# Controlling the volume per atom of Ti5TlSe8 (C2/m) by pressure

At what pressure does the volume per atom of Ti5TlSe8 (C2/m) reach 20.5 Å³ within 0.1 Å³? Runs with PET-MAD-S 1.6 in UPET settle this. Calculations are available only at 0, 1, 2 and 3 GPa, so the answer must be chosen from these settings.

Starting at 0 GPa gives 21.7 Å³. The value so far is too high. Since pressure lowers the volume per atom, the next run uses 1 GPa, which gives 21.3 Å³.

From a linear estimate based on the last two runs, the target should lie near 3.0 GPa. The run at 3 GPa, the nearest available setting, gives 20.5 Å³. This agrees with the target of 20.5 Å³ within the tolerance, so the search ends after three runs.